This search covers 9 films with (110) faces. The target is an electron affinity of 4.293 eV, within 0.100 eV. r2SCAN calculations in GPAW are run for one candidate at a time.

The band gap of each candidate is known from earlier calculations. The values are listed below.

```
candidate	crystal structure	film	band gap (eV)
SnPbTe2(110)	P4/mmm	6.4 Å	1.00
Ga2SeS(110)	Pmn2_1	10.4 Å	1.77
Cs2SiF6(110)	Fm-3m	12.5 Å	7.47
Ba2YTaO6(110)	Fm-3m	11.9 Å	2.81
Cs2PtBr6(110)	Fm-3m	15.6 Å	1.56
Na3BrCl2(110)	I4/mmm	11.4 Å	5.53
ZnS(110)	zinc blende	3.8 Å	3.34
AlP(110)	zinc blende	11.6 Å	1.63
CuBr(110)	zinc blende	6.1 Å	1.37
```

Within films with (110) faces, the band gaps and electron affinities from earlier results mostly move in opposite directions. A larger band gap thus points to a smaller electron affinity. This guides which candidate is tried next. The search begins with Cs2PtBr6(110), which gives an electron affinity of 5.091 eV. The result exceeds the target. So we choose Ba2YTaO6(110), whose band gap is larger at 2.81 eV. Its result is 2.558 eV. From a linear estimate through the last two points, the target lies at a band gap of about 1.95 eV. Ga2SeS(110), at 1.77 eV, comes closest and returns 4.104 eV. The target is estimated at a band gap of about 1.64 eV by a straight line through the last two points, and AlP(110), with 1.63 eV, is the closest remaining choice. It gives 4.342 eV. This crystal fulfils the target of 4.293 eV. The search is complete.